**Finding the biaxial strain in the (001) plane that gives AlGa3O6 (Cm) a target density**

We look for the biaxial strain in the (001) plane at which AlGa3O6 (Cm) has a density of 5.27 g/cm³, within 0.01 g/cm³, using PET-OMat-S calculations in UPET. Calculations are available only at the following settings: -1.6, -0.8, 0, +0.8 and +1.6 %.

A first calculation at 0 % yields 5.15 g/cm³. The value so far is too low. Since stretching a crystal usually lowers its density, the next run moves to -1.6 %, which gives 5.27 g/cm³. With this value inside the tolerance, no further runs are needed.